In this exercise we search among 14 crystals of space group F-43m for one whose mean nearest-neighbour distance is 1.86 Å within 0.05 Å. Each candidate is calculated in turn with PET-OMat-S in UPET.

We begin with the mean atomic mass, already known for each candidate and collected in the table.

| candidate | mean atomic mass (u) |
|---|---|
| RbSrLaTeO6 | 53.56 |
| Li2AgSn | 60.12 |
| ZrGaIr4 | 154.97 |
| CoNi2Cu | 59.97 |
| Cu2AgSn | 88.42 |
| MgSc4MnSe8 | 63.63 |
| Mg4SiGeO8 | 23.28 |
| LuScGaAu | 121.65 |
| YMgInAu | 106.25 |
| Nb4FeS8 | 52.61 |
| CaSO4 | 22.69 |
| CoW2Si | 113.67 |
| MnNiGeSn | 76.24 |
| LiTiPbH6 | 29.78 |

The search is guided by a trend seen in earlier results for crystals of space group F-43m. In these, the ones with a higher mean atomic mass mostly have a larger mean nearest-neighbour distance as well. The first candidate is CoW2Si, and its mean nearest-neighbour distance comes out as 2.63 Å. We are above the target and therefore move to a lower mean atomic mass. For Nb4FeS8, at 52.61 u, we find 2.38 Å. This is too high, so we turn to a crystal with a lower mean atomic mass: CaSO4, whose mean atomic mass is 22.69 u. It gives 1.60 Å. If the last two results are joined by a straight line, the target falls at a mean atomic mass of about 32.66 u. The remaining candidate closest to this is LiTiPbH6, with 29.78 u, and we find 1.93 Å. The value lies above the target, so the next candidate should have a lower mean atomic mass. We take Mg4SiGeO8, with 23.28 u, and obtain 1.83 Å. The result meets the condition, so this is the crystal sought, found after five runs.